### Identifying which of the crystals that contain indium meets a set Debye temperature

Calculations with MACE-MPA-0 in MACE were run on one candidate at a time to find which of 12 crystals that contain indium had a Debye temperature of 225.2 K, within 20.0 K. Earlier calculations had already given volume per atom for every candidate. These values are listed below.

```
candidate              volume per atom (Å³)
Sc4InN5 (I4/m)                       11.698
LuScAlInO6 (R3)                      11.748
Ga3In3As4P2 (C222)                   25.694
Ti12AlIn3N4 (Im-3m)                  14.699
Al2Ga3InN6 (Cm)                      11.982
In3AuSn (Cm)                         25.489
Ti12Al3InN4 (Im-3m)                  14.267
LaIn3 (Cu3Au type)                   27.528
In2Ag8AuSb (Amm2)                    19.577
YSc2In2N5 (C2/c)                     12.798
InSb (zinc blende)                   36.123
In2Co3Cu3Ag3Pd (P3m1)                16.714
```

Among crystals that contain indium, a larger volume per atom had mostly gone with a lower Debye temperature in earlier results, and the choice was guided by this. For the first candidate, Ti12Al3InN4, the calculated Debye temperature was 568.4 K. The value was too high. The search moved to a larger volume per atom with LaIn3 (27.528 Å³), which gave 224.3 K. This crystal was accepted as the one sought, which ended the search.